Here the goal is a lattice parameter b of 3.914 Å for Ge7SnTe3Se5 (Pm), within 0.010 Å, and the setting to vary is share of Te replaced by S. All runs use rev-vdW-DF2 in VASP 6.6.1. Runs were only possible at 0, 33.3, 66.7 and 100 %, so the answer is limited to those points.

A first run at 100 % yields 3.858 Å.

With the first run at the end of the range already too low, the search could only move one way. Running 33.3 % gave 3.996 Å.

Linearly, the last two runs point to about 73 %. I used 66.7 %, the nearest setting, and got 3.920 Å.

That is within tolerance of the target, so the search stops here.